Question: which share of Pd replaced by Ni brings the transverse speed of sound of CuPd2Sn (Pmmm) to 2.263 km/s, within 0.020 km/s? Method: PBEsol in the unnamed plane-wave code. The choice of setting is limited to 25, 62.5, 87.5 and 100 %.

The first run, at 100 %, gives 2.510 km/s.

The first run sat at the edge of the available settings. It came out too high. Settings on only one side are left to try. The run with 87.5 % gives 2.384 km/s.

The last change moved the value the right way. Going further, to 62.5 %, gives 2.250 km/s.

This lies close enough to the target of 2.263 km/s. The search stops after three runs.

By interpolation, exactly 2.263 km/s corresponds to about 64.9 %.

The complete set of runs is tabulated here in sequence.

```
share replaced (%)  transverse speed of sound (km/s)
100                                            2.510
87.5                                           2.384
62.5                                           2.250
```